To find a crystal among 13 crystals of four elements with a Young's modulus of 150.61 GPa (within 8.00 GPa), candidates were calculated one after another at the SevenNet-0 level using SevenNet. The formation energy of each candidate is known from earlier calculations and is listed in the following table.

| candidate | formation energy (eV/atom) |
|---|---|
| Zr3HfNb2Zn6 (Cmm2) | -0.12 |
| Hf2NbCN2 (P-3m1) | -1.28 |
| AlInCo2Cu2 (P3m1) | 0.15 |
| Y3InP2N2 (P4/mmm) | -0.96 |
| Ga2In4As5P (C2) | -0.26 |
| FeCu2SiTe4 (Fmm2) | -0.06 |
| In2NiAgPd (P3m1) | -0.23 |
| Al5Ni3CuRu (P4mm) | -0.62 |
| MgZn2Cd2O5 (Cm) | -1.52 |
| ScInSi2O7 (C2/m) | -2.75 |
| Sr3Hf2NbO9 (P4/mmm) | -3.18 |
| HfTi2MoN4 (P4mm) | -1.37 |
| AlGa3In2Sb6 (P3m1) | -0.13 |

For crystals of four elements, earlier results indicate that the Young's modulus is mostly lower where the formation energy is higher. We use this to guide the choice. The first candidate is FeCu2SiTe4, with a calculated Young's modulus of 29.82 GPa. With the result below the target, we turned to MgZn2Cd2O5, whose formation energy of -1.52 eV/atom is lower, and found 84.05 GPa. As the result is too low, ScInSi2O7 was taken next because of its lower formation energy, -2.75 eV/atom, and it gives 161.89 GPa. The search therefore concludes without finding a suitable crystal. According to the guiding rule and the values obtained so far, the formation energy of the wanted crystal should lie between -2.75 eV/atom and -1.52 eV/atom, but every untried candidate lies outside this window. The nearest value, 161.89 GPa, was found for ScInSi2O7.